The biaxial strain in the (010) plane that gives K2HBrO (P2_1/m) a chosen strain normal to the plane

The task is to find the biaxial strain in the (010) plane that brings the strain normal to the plane of K2HBrO (P2_1/m) to −0.4 %, within 0.1 %. Each run uses vdW-DF-cx in SIESTA. Only the settings -1.6, -0.8, +0.8 and +1.6 % are available for this search.

The search begins at +1.6 %, which yields −1.0 %. The value so far is too low. Since a crystal that is stretched in a plane usually gets thinner across it, the search moves to −0.8 %, which gives 0.5 %. By a linear estimate from the last two runs, the target lies at about +0.64 %. At the nearest setting, +0.8 %, the result is −0.5 %. With this result inside the tolerance, the search concludes after three runs.